The question here is which of 10 crystals that contain germanium has a minimum direct gap of 2.922 eV, within 0.100 eV. The minimum direct gap is calculated with PBE+D3 in VASP, one candidate at a time. All crystal structures were first relaxed with PBEsol, and the calculations were then done on those structures.

The following table lists the known mean atomic mass of each candidate.

```
candidate  structure  mean atomic mass (u)
SiGeO4        I4_1md                 27.45
Ge2SiN4       P2_1/m                 32.77
Na3AlGeSe       Ima2                 41.26
Si2GeO6           C2                 24.98
SiGe2Sn        I-42d                 73.01
Li2GeO3       Cmc2_1                 22.42
SiGe7           C2/m                 67.06
GeSnO4          Cmmm                 42.56
GeO2          rutile                 34.88
Ge3SnO8         Cmmm                 38.72
```

Among crystals that contain germanium, a higher mean atomic mass has mostly gone with a smaller minimum direct gap in earlier results. We use this to pick the next candidate. The search begins with GeO2, and the result is 1.600 eV. The value lies below the target. The next candidate, Li2GeO3, has a lower mean atomic mass of 22.42 u and yields 3.858 eV. A straight line through the last two results puts the target at a mean atomic mass of about 27.58 u. Of the remaining candidates, SiGeO4 comes nearest (27.45 u), and it gives 2.922 eV. This is the crystal we were looking for, and the search ends here.